# Tuning the density of Sr2HfTiO6 (Amm2) by biaxial strain in the (100) plane

At which biaxial strain in the (100) plane does the density of Sr2HfTiO6 (Amm2) come to 6.02 g/cm³, within 0.03 g/cm³? We answer this with calculations using MACE-MPA-0 in MACE. The setup permits runs at -3, -1.5, 0, +1.5 and +3 %. No intermediate or further settings enter the calculation.

The first run, at 0 %, gives 6.15 g/cm³. The current value is too high. Since stretching a crystal usually lowers its density, the search moves to +3 %, which gives 5.90 g/cm³. A straight line through the last two runs reaches the target at about +1.6 %. The nearest available setting is +1.5 %, and it gives 6.02 g/cm³. This lies within the tolerance, and the search ends after three runs.